Here the biaxial strain in the (001) plane serves as the setting to be tuned. The goal is a maximum zone-centre phonon frequency without LO shift of 340.27 cm⁻¹ for Mg2ZnCdS4 (I-42m), within 0.90 cm⁻¹, as calculated with PBE in VASP. The available runs cover the settings -2.4, -1.2, 0, +1.2 and +2.4 %. No other setting can be run.

The initial setting is 0 %. It gives 333.38 cm⁻¹.

Since the value is too low and one run gives no direction, the next run is at −1.2 %. It yields 339.94 cm⁻¹.

With this result, the target of 340.27 cm⁻¹ is met within the tolerance. The search is complete.